**Step by step: choosing the biaxial strain in the (001) plane for a wanted in-plane stress in GaCoCuSb (Pmc2_1)**

In this example we wanted to know at which biaxial strain in the (001) plane the in-plane stress of GaCoCuSb (Pmc2_1) reached −0.8 GPa, within 0.2 GPa. We answered this with PBEsol calculations in VASP. We restricted ourselves to -2, -1, +1 and +2 %, because no calculations could be carried out at any other setting.

The first run, at −2 %, gave −1.8 GPa. We were too low at this stage. Since more stretching needs more tensile stress, we moved to −1 %, on the side that should correct this. That run gave −0.8 GPa. That result fell within the tolerance of the target, and we ended the search after two runs.